We search 13 crystals of four elements for one with a formation energy of -0.5127 eV/atom within 0.1000 eV/atom, calculating the formation energy with PBEsol in SIESTA 5.4.2 for one candidate at a time. The table collects the mean atomic mass of the candidates, which we know before starting.

```
candidate,structure,mean atomic mass (u)
LuAl2InO6,P4/mmm,44.0
Y2Sc3GaN6,P3m1,38.9
Mg2SnPBr3,P4/mmm,62.6
Zr2HfTiO8,I-42m,44.7
HfPt2TeSe5,Cm,121.2
CsKSn2Cl6,P4/mmm,62.2
Na3SbAs2I2,Fmm2,74.3
Co3Sn2SeS,R3m,75.0
YSc3AlN5,I4mm,32.1
Li2AlGaGe2,R3m,42.6
Ba2Zn3PbO6,C2,64.5
CaZrAl2O6,R32,28.1
Zr4Co4BiSb3,P-43m,97.9
```

For crystals of four elements, earlier results link a higher mean atomic mass to a higher formation energy in most cases, which directs the search.

We start with Mg2SnPBr3, whose formation energy comes out at -1.0586 eV/atom.

Since the result is too low, the next candidate has a higher mean atomic mass. For Co3Sn2SeS (75.0 u), we obtain -0.3145 eV/atom.

The last two results place the target at a mean atomic mass of about 71.7 u on a straight line. Nearest among the remaining crystals is Na3SbAs2I2 (74.3 u), which gave -0.5220 eV/atom.

With this result, the search finds the crystal that matches the target of -0.5127 eV/atom.